The question is which of 10 crystals that contain nitrogen has an effective hole mass of 0.73 mₑ, within 0.04 mₑ. The effective hole mass is calculated for one candidate at a time with LDA in CP2K. The calculations were done on structures that had previously been relaxed with PBEsol.

For reference, band gap is listed below for all candidates, taken from calculations made earlier.

```
candidate,structure,band gap (eV)
Sc3Al2InN6,C2/m,0.717
Y3Al2InN6,Cm,1.409
Ga3AlN4,Pm,2.404
Ge2SiN4,P2_1/m,3.055
Sc3InN4,I4/mmm,0.469
YScAl2N4,Pmm2,0.667
Sc2GaInB2N6,C2,1.584
InBN2,P-4m2,0.887
BN,wurtzite,5.072
YSc2Ga3N6,P3m1,0.663
```

Among crystals that contain nitrogen, a larger band gap has mostly been found together with a larger effective hole mass in earlier results. The choice of the next candidate was guided by this.

First, YScAl2N4 is tried, giving 0.42 mₑ.

Since the value is too low, a larger band gap is looked for. Sc2GaInB2N6 (1.584 eV) is chosen and gives 1.84 mₑ.

Fitting a straight line to the last two results gives a band gap of about 0.867 eV. So InBN2 is next, at 0.887 eV. Its result is 0.32 mₑ.

The linear estimate from the last two results is a band gap of about 1.075 eV. The remaining candidate nearest to that is Y3Al2InN6, at 1.409 eV, and it gave 0.70 mₑ.

The target of 0.73 mₑ is met within the tolerance, so this crystal is the one that was looked for.